### Matching a target Debye temperature within a set of crystals that contain gallium

To find a crystal with a Debye temperature of 181.70 K (tolerance 20.00 K) among 17 crystals that contain gallium, we calculated candidates individually with r2SCAN in VASP 6.6.1.

The table below lists the known mean atomic mass of each candidate.

| candidate | mean atomic mass (u) |
|---|---|
| GaInN2 (P3m1) | 53.1 |
| GaInCu2O4 (P-3m1) | 47.0 |
| GaAgTe2 (I-42d) | 108.2 |
| Al3GaSb3As (Pm) | 73.9 |
| AlGa5As6 (P3m1) | 68.8 |
| GaAuTe2 (I-42d) | 130.5 |
| AlGa2N3 (Immm) | 34.7 |
| Al3GaOs2 (C2) | 88.5 |
| GaIn5N6 (P31m) | 60.7 |
| VGa (P4/mmm) | 60.3 |
| Al2GaSbP2 (P3m1) | 51.2 |
| GaCdAsSe (R3m) | 84.0 |
| GaSb (R-3m) | 95.7 |
| YSc2GaN4 (R-3m) | 38.1 |
| GaInAs2 (P4/mmm) | 83.6 |
| Al4GaCo5 (P4/mmm) | 47.2 |
| Ga5InAs6 (P3m1) | 76.1 |

The choice of the next candidate was based on earlier results for crystals that contain gallium, in which a higher mean atomic mass mostly accompanies a lower Debye temperature.

We began with GaCdAsSe, whose Debye temperature comes out as 258.26 K.

Next, GaSb was chosen for its higher mean atomic mass of 95.7 u, since the previous value was too high. It yields 259.99 K.

The result for GaSb moved away from the target, contrary to the rule of thumb, so the mean atomic mass is evidently not the only factor. The search continues. Being too high, the value calls for a higher mean atomic mass. For GaAgTe2, with 108.2 u, the result is 190.61 K.

The search among crystals stopped here, with the sought crystal identified after three runs.